This section reports on a search among 14 arsenic-doped crystals for one with a change in volume per atom of −1.692 %, with a tolerance of 0.300 %. Each candidate is calculated in turn with r2SCAN in the unnamed plane-wave code. Earlier calculations give the following values of the distance to the site's neighbours for the candidates.

```
candidate,crystal structure,defect,mean distance to neighbours (Å)
Ti2CuSb3,P-4m2,"As-doped, cell of 24 atoms",2.73
Li2O,antifluorite,"As-doped, cell of 48 atoms",2.31
GaIn3GeTe5,Imm2,"As-doped, cell of 30 atoms",2.79
Si2Ge2SnC,P3m1,"As-doped, −2% biaxial strain in the (0001) plane, cell of 24 atoms",2.37
CaSb2O6,P-31m,"As-doped, cell of 72 atoms",1.86
MnGaGe,P4/nmm,"As-doped, cell of 24 atoms",2.73
BeCd3S4,P-43m,"As-doped, cell of 32 atoms",2.25
V3Ge,Pm-3n,"As-doped, cell of 32 atoms",2.64
Sr2Ni2SiGe,Pmm2,"As-doped, cell of 24 atoms",2.38
ZrTi3Si4,Cmc2_1,"As-doped, cell of 32 atoms",2.63
Al6Ge5,R-3c,"As-doped, cell of 66 atoms",2.66
ZnAlNO,Pca2_1,"As-doped, cell of 32 atoms",2.29
AlAgO2,P6_3/mmc,"As-doped, cell of 32 atoms",2.07
Ba5Ga5Sn,P-6m2,"As-doped, cell of 44 atoms",3.40
```

Among arsenic-doped crystals, earlier results indicate that a larger distance to the site's neighbours mostly goes with a smaller change in volume per atom. The selection of candidates is guided accordingly.

The first candidate is As-doped ZnAlNO, whose change in volume per atom comes out as 5.161 %. The result lies above the target. Accordingly, As-doped GaIn3GeTe5 was selected, whose distance to the site's neighbours of 2.79 Å is larger. Its calculation yielded −1.694 %. This crystal is therefore the one sought, and the search is concluded after two runs.